Finding the strain along [0001] under uniaxial stress that gives TaMo2C3 (P-6m2) a wanted mean nearest-neighbour distance

At which strain along [0001] under uniaxial stress does the mean nearest-neighbour distance of TaMo2C3 (P-6m2) reach 2.2101 Å, within 0.0008 Å? This is answered with PBE calculations in VASP 6.6.1. The calculations are limited to -1.6, -0.8, 0, +0.8 and +1.6 %, and no other settings are possible.

Run 1 is at 0 %. It gives 2.2053 Å.

Current value: too low. Because stretching a crystal usually moves its atoms apart, the search moves toward +0.8 %. Result: 2.2095 Å.

That is close enough to the target 2.2101 Å, and the search ends after two runs.